### Exercise: adjusting the biaxial strain in the (001) plane to set the band gap of MgCl2 (rutile)

We look for the biaxial strain in the (001) plane that brings the band gap of MgCl2 (rutile) to 4.392 eV, with a tolerance of 0.006 eV, using PBEsol calculations in FLEUR. Before these calculations, all structures were relaxed using PBE. Calculations can only be run at the following settings: -2, -1, 0, +1 and +2 %.

A first run at 0 % yields 4.357 eV. This is too low. With only one run it is not clear which way to go, so a second run is made at +1 %. It gives 4.332 eV. A straight line through the last two runs reaches the target at about −1.4 %. The nearest available setting is −1 %, which gives 4.391 eV. That is within the tolerance, so the search finishes after three runs.

The table below lists every run described above, in the order in which they were carried out.

```
strain (%)	band gap (eV)
0	4.357
1	4.332
-1	4.391
```